**Effective hole mass across crystals that contain aluminium and choice of a crystal with the wanted value**

Here the question is which of 9 crystals that contain aluminium reaches an effective hole mass of 0.35 mₑ within 0.02 mₑ, answered by calculating one candidate at a time with r2SCAN in the unnamed code.

Earlier calculations provide the band gap of each candidate, as given in the table below.

| candidate | structure | band gap (eV) |
|---|---|---|
| Al5InP6 | Cm | 1.7 |
| K2AlInTe4 | I-42m | 1.7 |
| AlIn3N4 | P3m1 | 0.6 |
| Al3In5As4P4 | Cm | 1.1 |
| AlCd2AuSe4 | I-42m | 0.7 |
| AlGa2In3As6 | P3m1 | 0.4 |
| YScAl2O6 | R32 | 4.6 |
| Sc3Al3Ga5BN12 | P31m | 2.7 |
| YAlInN3 | P3m1 | 2.0 |

For crystals that contain aluminium, earlier results indicate that the effective hole mass is mostly larger where the band gap is larger. This relation was used to choose candidates.

1. First in line is AlIn3N4, yielding 0.24 mₑ.
2. Since the value is below the target, the next choice is Al3In5As4P4, whose band gap is larger at 1.1 eV. The result is 0.20 mₑ.
3. The result for Al3In5As4P4 moved away from the target, contrary to the rule of thumb, so the band gap is evidently not all that counts. Since the value falls short, a candidate with a larger band gap comes next. That is Al5InP6 (1.7 eV), which gives 0.36 mₑ.

The search thus ends with this crystal, which meets the target within the tolerance.